The question is simple to state: what strain along [001] under uniaxial stress gives SnSiO4 (Cmmm) a transverse strain of −0.294 %, to within 0.030 %? Calculations with PBE in VASP 6.6.1 provide the answer. The settings at which I am able to carry out runs are -1, -0.5, +0.5 and +1 %.

At −1 % the calculation gives 0.316 %. My result is too high at this point. Since a crystal that is stretched in one direction usually shrinks across it, the next setting should be +0.5 %. It gives −0.155 %. A straight line through the last two runs reaches the target at about +0.94 %. The nearest setting available is +1 %, which gives −0.309 %. The result is close enough to the target, so I end the search after three runs.